The question is which of 12 films that contain chromium reaches a net spin moment per atom of 2.03 μB, with a tolerance of 0.03 μB. PBE calculations in GPAW test one candidate at a time.

Earlier calculations give the mean nearest-neighbour distance of each candidate, as listed below.

```json
[
  {"candidate": "CrS2(110)", "crystal structure": "I-42d", "film": "5.4 Å", "mean nearest-neighbour distance (Å)": 2.303},
  {"candidate": "CrFeBP(100)", "crystal structure": "Pmn2_1", "film": "3.4 Å", "mean nearest-neighbour distance (Å)": 2.056},
  {"candidate": "LiCrSeS(11-20)", "crystal structure": "R3m", "film": "5.4 Å", "mean nearest-neighbour distance (Å)": 2.380},
  {"candidate": "TiCrO4(010)", "crystal structure": "Cmmm", "film": "6.5 Å", "mean nearest-neighbour distance (Å)": 1.855},
  {"candidate": "CrAuO2(11-20)", "crystal structure": "R-3m", "film": "6.1 Å", "mean nearest-neighbour distance (Å)": 1.963},
  {"candidate": "CrSi(11-20)", "crystal structure": "P6_3/mmc", "film": "4.2 Å", "mean nearest-neighbour distance (Å)": 2.339},
  {"candidate": "MnCrTe2(11-20)", "crystal structure": "R3m", "film": "8.9 Å", "mean nearest-neighbour distance (Å)": 2.665},
  {"candidate": "Mn3Cr2Al5Ge5(100)", "crystal structure": "–", "film": "10 Å, Cr at the surface", "mean nearest-neighbour distance (Å)": 2.517},
  {"candidate": "Ti2CrN3(10-10)", "crystal structure": "P-3m1", "film": "5.2 Å", "mean nearest-neighbour distance (Å)": 1.911},
  {"candidate": "NaCrSe2(11-20)", "crystal structure": "R-3m", "film": "5.7 Å", "mean nearest-neighbour distance (Å)": 2.589},
  {"candidate": "NaCr2CuSe4(11-20)", "crystal structure": "–", "film": "8 Å, Cu at the surface", "mean nearest-neighbour distance (Å)": 2.422},
  {"candidate": "CrCuAsBr(11-20)", "crystal structure": "R3m", "film": "5.6 Å", "mean nearest-neighbour distance (Å)": 2.350}
]
```

Within films that contain chromium, mean nearest-neighbour distance and net spin moment per atom mostly rise together in earlier results, with a larger mean nearest-neighbour distance giving a larger net spin moment per atom. This guides which candidate comes next. Calculated first, CrCuAsBr(11-20) gives a net spin moment per atom of 0.92 μB. Since the value is too low, MnCrTe2(11-20) follows, with its larger mean nearest-neighbour distance of 2.665 Å. The result is 2.02 μB. It is therefore the crystal that was sought, and no further candidates need checking.